For Ta3Nb2N5 (Amm2), we search for the biaxial strain in the (001) plane at which the density equals 12.63 g/cm³ within 0.02 g/cm³. All runs use PET-OMAD-S in UPET. Only -1, -0.5, 0, +0.5 and +1 % are available as settings for the runs.

At +1 %, the first calculation yields 12.28 g/cm³. The current result is too low. We use the fact that stretching a crystal usually lowers its density and choose +0.5 % as the next setting. This run gives 12.37 g/cm³. A linear estimate puts the target at about -0.94 %. The closest available setting is -1 %, which yields 12.62 g/cm³. The result meets the target 12.63 g/cm³ within the tolerance, and we stop here after three runs.